**Films with (010) faces that contain arsenic screened for a target electron affinity**

Among 11 films with (010) faces that contain arsenic, one is sought with an electron affinity of 4.681 eV, within 0.050 eV. Since each electron affinity must be calculated with PBEsol in GPAW, the candidates are taken one by one. The crystal structures had been relaxed with r2SCAN before these calculations. The following table gives the band gap of the candidates, as obtained in earlier calculations.

| candidate | crystal structure | film | band gap (eV) |
|---|---|---|---|
| AlIn2As3(010) | Imm2 | 18.9 Å | 0.711 |
| AlIn2Sb2As(010) | Imm2 | 19.8 Å | 0.279 |
| Al2Ga2AsP3(010) | Cm | 3.9 Å | 2.036 |
| Al2InBi2As(010) | Cm | 8.9 Å | 0.752 |
| Ga2In2SbAs3(010) | Cm | 6.3 Å | 0.302 |
| Ga3In2As5(010) | Cm | 8.2 Å | 1.076 |
| AlGa3As3P(010) | Cm | 6.0 Å | 0.331 |
| Al2GaSb2As(010) | Imm2 | 6.4 Å | 0.172 |
| Ga6As5P(010) | Cm | 6.0 Å | 0.320 |
| Al2GaAsP2(010) | Imm2 | 5.9 Å | 0.376 |
| GaIn2SbAs2(010) | Cm | 4.3 Å | 1.375 |

The choice is guided by earlier results for films with (010) faces that contain arsenic, which show that those with a larger band gap mostly have a smaller electron affinity.

We begin with Al2Ga2AsP3(010), which gives 3.630 eV.

This is too low, so a crystal with a smaller band gap is chosen next: Al2InBi2As(010), with a band gap of 0.752 eV. It gives 3.649 eV.

The result falls short of the target. The next candidate therefore has a smaller band gap: Al2GaSb2As(010) (0.172 eV), which gives 4.693 eV.

This crystal is therefore the one that was sought, and the search ends here.